## Tuning the mean nearest-neighbour distance of Zr3Ta3Mo2Si4 (Amm2) by varying the shear strain between [100] and [001]

The question is at which shear strain between [100] and [001] the mean nearest-neighbour distance of Zr3Ta3Mo2Si4 (Amm2) reaches 2.6223 Å, within 0.0009 Å. I answered it with r2SCAN calculations in VASP 6.6.1. Runs are restricted to the following settings: 0, +1.2, +2.4 and +3.6 %.

At 0 %, the first calculation gives 2.6278 Å. The opening run was at the limit of the settings and gave too high a value. All other settings are therefore on the same side, and +1.2 % came next. It returned 2.6221 Å. This is close enough to 2.6223 Å, and the search ends after two runs. The runs, interpolated, place exactly 2.6223 Å at around +1.16 %.